## The biaxial strain in the (001) plane at which Zn2SeS (P-4m2) reaches a given mean nearest-neighbour distance

The question here is what biaxial strain in the (001) plane brings the mean nearest-neighbour distance of Zn2SeS (P-4m2) to 2.3495 Å, within 0.0008 Å. Runs with PBEsol in VASP 6.6.1 are used to find it. Within this data set, results can only be looked up at -2.4, -1.6, -0.8 and 0 %.

A first run is made at 0 %. It gives 2.3600 Å. The current value is too high, and stretching a crystal usually moves its atoms apart. The search therefore moves to -1.6 %, which gives 2.3494 Å. Since this falls within the tolerance, the search is complete. If one interpolates between the runs, a value of exactly 2.3495 Å corresponds to about -1.585 %.